# On the biaxial strain in the (001) plane at which MnFe2 (Fmmm) attains a prescribed volume per atom

For MnFe2 (Fmmm), the aim is a volume per atom of 10.60 Å³, within 0.02 Å³, and the quantity to be varied is the biaxial strain in the (001) plane. The calculations were carried out at the PBEsol level in VASP. Calculations are, however, available only at -0.8, 0, +0.8 and +1.6 %, so the answer must be drawn from these settings alone.

At 0 %, the calculation yields 10.71 Å³. It is known that stretching a crystal usually gives it more volume. As the result obtained so far is too high, the search moves accordingly to −0.8 %, where the value is 10.60 Å³. This falls within the tolerance, and the search concludes after two runs.